# Which thickness of a film with (110) faces gives InAs (zinc blende) the electron affinity I want

To find the thickness of a film with (110) faces at which the electron affinity of InAs (zinc blende) comes to 3.6 eV, give or take 0.1 eV, I did a series of PBE runs in VASP. Runs are possible at 4.4, 8.7, 13.1 and 17.5 Å and at no other settings.

I started at 13.1 Å, which gives 4.4 eV. Too high so far. With only one point the direction is unclear, so the second run is at 4.4 Å, giving 3.6 eV. That is close enough to 3.6 eV, so I ended the search here.